We seek the biaxial strain in the (010) plane at which TiSi (Cmmm) has an in-plane stress of −1.8 GPa, to within 0.2 GPa, and we use optB86b-vdW in VASP to find it. The setting must come from the list -1, -0.5, +0.5 and +1 %, as these are the only values at which a run is possible.

The first run, at −0.5 %, gives −0.9 GPa.

So far the value is too high. Given that more stretching needs more tensile stress, the search turns to −1 %, where the calculation yields −1.9 GPa.

Here the result reaches the target of −1.8 GPa within the tolerance, and the search ends.